**Search for a specific density among crystals of the Cu3Au type**

The question is which of 8 crystals of the Cu3Au type has a density of 8.494 g/cm³, within 0.300 g/cm³. The density was calculated for one candidate at a time, with PBEsol in Quantum ESPRESSO.

Each candidate's mean atomic mass, which was available beforehand, is given below.

| candidate | mean atomic mass (u) |
|---|---|
| NbRh3 | 100.4 |
| NbCd3 | 107.5 |
| Au3As | 166.5 |
| TaRh3 | 122.4 |
| VRh3 | 89.9 |
| Fe3Ge | 60.0 |
| LiSc3 | 35.5 |
| GaAu3 | 165.2 |

Among crystals of the Cu3Au type, a higher mean atomic mass has generally gone together with a higher density in earlier results. The selection here is guided accordingly.

The first candidate is LiSc3, with a calculated density of 2.630 g/cm³. The value is too low. Moving to a higher mean atomic mass, the next candidate was NbRh3, with 100.4 u, and it gave 11.726 g/cm³. A linear estimate from the last two points places the target near a mean atomic mass of 77.3 u. The closest remaining candidate is VRh3, at 89.9 u, which yielded 11.265 g/cm³. That is too high, so the next candidate should have a lower mean atomic mass: Fe3Ge, at 60.0 u. It gave 8.661 g/cm³. That matches the target of 8.494 g/cm³, so this crystal is the one looked for.